Selecting from arsenic-doped crystals that contain carbon a crystal with a chosen substitution energy

We now seek, among 11 arsenic-doped crystals that contain carbon, a crystal with a substitution energy of -1.42 eV, allowing 0.10 eV. The substitution energy is obtained with PBE in GPAW for one candidate after another.

For each candidate, the distance to the site's neighbours is already known from previous calculations, and the table below gathers them.

| candidate | crystal structure | defect | mean distance to neighbours (Å) |
|---|---|---|---|
| Si3Ge3C2 | R3m | As-doped, cell of 32 atoms | 2.38 |
| Ti4GeC3 | P-43m | As-doped, cell of 32 atoms | 2.43 |
| Si5Ge2SnC4 | P3m1 | As-doped, cell of 36 atoms | 2.40 |
| Ta6AlSiC4 | P-6m2 | As-doped, cell of 48 atoms | 2.68 |
| Si5Ge2C | R3m | As-doped, cell of 32 atoms | 2.42 |
| Si6GeC | P3m1 | As-doped, cell of 32 atoms | 2.40 |
| Ge7C | P-43m | As-doped, cell of 32 atoms | 2.60 |
| Si5C | C2/m | As-doped, cell of 24 atoms | 2.39 |
| Si2GeSnC2 | I-4m2 | As-doped, cell of 30 atoms | 2.02 |
| SiC | wurtzite | As-doped, +1.5% biaxial strain in the (0001) plane, cell of 36 atoms | 2.24 |
| Si3GeC2 | Cmc2_1 | As-doped, cell of 24 atoms | 2.34 |

For arsenic-doped crystals that contain carbon, previous results indicate that the distance to the site's neighbours and the substitution energy tend to move in opposite directions, those with a larger distance to the site's neighbours mostly having a lower substitution energy. We use this to pick candidates.

1. Starting with As-doped Si3GeC2, we find a substitution energy of 1.62 eV.
2. This is too high, so the next candidate should have a larger distance to the site's neighbours: As-doped Ge7C, with a distance to the site's neighbours of 2.60 Å. It gives -2.42 eV.
3. Too low. Following the rule of thumb, we choose As-doped Si5Ge2C, whose distance to the site's neighbours of 2.42 Å is smaller, and find 0.04 eV.
4. Too high. Following the rule of thumb, we choose As-doped Ti4GeC3, whose distance to the site's neighbours of 2.43 Å is larger, and find -1.82 eV.

After four runs, the search stops here with nothing found. Read together with the rule that guided the choice of candidates, the results place the distance to the site's neighbours of the wanted crystal between 2.42 Å and 2.43 Å. No candidate that remains untried has a distance to the site's neighbours in that interval, and the nearest value obtained was -1.82 eV, for As-doped Ti4GeC3.